Search among crystals that contain germanium for a target minimum direct gap

A search was made among 12 crystals that contain germanium for a minimum direct gap of 0.941 eV, within 0.100 eV, with each candidate calculated in turn using mBJ in VASP 6.6.1. These calculations were performed on structures relaxed in advance with PBE. The table below gives the known mean atomic mass of each candidate.

| candidate | structure | mean atomic mass (u) |
|---|---|---|
| Zr3Ge3N8 | R-3m | 43 |
| HfGe3F10 | Pmmm | 42 |
| SiGeSn2O8 | I-4 | 39 |
| GeS | rock salt | 52 |
| Si2GeN4 | Cc | 26 |
| TiGeO4 | P-4m2 | 31 |
| SiGe3O8 | C2/m | 31 |
| Si5Ge3 | P3m1 | 45 |
| Si3GeO8 | P-4 | 24 |
| SiGeSn2O8 | Pmmm | 39 |
| Mg2WGeO6 | R3 | 40 |
| MgTi2GeO6 | R3 | 29 |

Among crystals that contain germanium, a higher mean atomic mass had been found mostly to go with a smaller minimum direct gap in earlier results. The search made use of this trend.

Mg2WGeO6 was calculated first, and its minimum direct gap was found to be 2.193 eV.

To lower the result, a candidate with a higher mean atomic mass was selected, namely Si5Ge3 (45 u). It gave 0.927 eV.

With this result the search was complete, as the crystal met the target.